This search looks for the biaxial strain in its plane that gives ZrBrN (single layer) an ionisation energy of 6.61 eV, within 0.01 eV. All runs use LDA in VASP 6.6.1. The available settings are -2, -1, 0, +1 and +2 %. No others can be run.

Run 1, at 0 %: 6.57 eV. This is too low. One run does not show which way to go, so a second run is made at +1 %. It gives 6.63 eV. The target 6.61 eV lies between the results for 0 % and +1 %. These two are neighbours among the available settings. Both results are outside the tolerance. The closest is +1 %, at 6.63 eV. Linear interpolation puts the target at about +0.7 %.